We search 12 lithium vacancies in crystals that contain oxygen for a defect formation energy of 1.791 eV, allowing 0.090 eV either way. One candidate at a time, the defect formation energy is calculated with SevenNet-l3i5 in SevenNet 0.13.0.

The table below gives the outward shift of the neighbours for each candidate, taken from earlier calculations.

| candidate | crystal structure | defect | mean outward shift of neighbours (Å) |
|---|---|---|---|
| LiTaO3 | R3c | Li vacancy, cell of 39 atoms | 0.10 |
| NaLiNb2O6 | R3 | Li vacancy, cell of 39 atoms | 0.13 |
| Li2TaNbO6 | R3 | Li vacancy (site 1 of 2), cell of 39 atoms | 0.11 |
| LiNbO3 | R3c | Li vacancy, cell of 39 atoms | 0.11 |
| Li6SbAsO8 | P2 | Li vacancy (site 4 of 6), cell of 31 atoms | 0.08 |
| Li4GeO4 | Cmcm | Li vacancy (site 1 of 2), cell of 35 atoms | 0.10 |
| LiIO3 | P6_3 | Li vacancy, cell of 29 atoms | 0.14 |
| Li3TaO4 | I-43m | Li vacancy, cell of 31 atoms | 0.08 |
| LiAlO2 | R-3m | Li vacancy, cell of 63 atoms | 0.05 |
| NaLiTaNbO6 | R3 | Li vacancy, cell of 39 atoms | 0.10 |
| Li16Nb2N8O | R-3 | Li vacancy (next to 6 Li, 3 N and 1 O), cell of 26 atoms | -0.07 |
| LiTi2O4 | spinel | Li vacancy, cell of 27 atoms | 0.06 |

Among lithium vacancies in crystals that contain oxygen, a larger outward shift of the neighbours usually goes with a higher defect formation energy, according to earlier results. This helps us decide which candidate to try next.

We begin with the Li vacancy in Li2TaNbO6, which gives 4.651 eV. Too high. The next candidate should have a smaller outward shift of the neighbours, so we pick the Li vacancy in Li16Nb2N8O, with -0.07 Å, and get 1.769 eV. That makes this crystal the one we wanted, and the search is done.